**Dependence of the minimum direct gap of ScGaO3 (R32) on biaxial strain in the (0001) plane**

The question is at which biaxial strain in the (0001) plane the minimum direct gap of ScGaO3 (R32) comes to 4.944 eV to within 0.050 eV. It is answered by calculations with r2SCAN in the unnamed plane-wave code. The available settings are limited to -2.4, -1.2, 0, +1.2 and +2.4 %, and each run uses one of these.

First setting: 0 %. Result: 4.661 eV.

The value falls short of the target, and one run does not show which way to go, so −2.4 % is tried next. It gives 5.107 eV.

Estimate (straight line through the last two runs): about −1.5 %. Next run at −1.2 %, nearest available. Result: 4.941 eV.

This is within the tolerance, and the search ends.

The table below records every run in the sequence in which it was made.

```
strain (%)  minimum direct gap (eV)
0                             4.661
−2.4                          5.107
−1.2                          4.941
```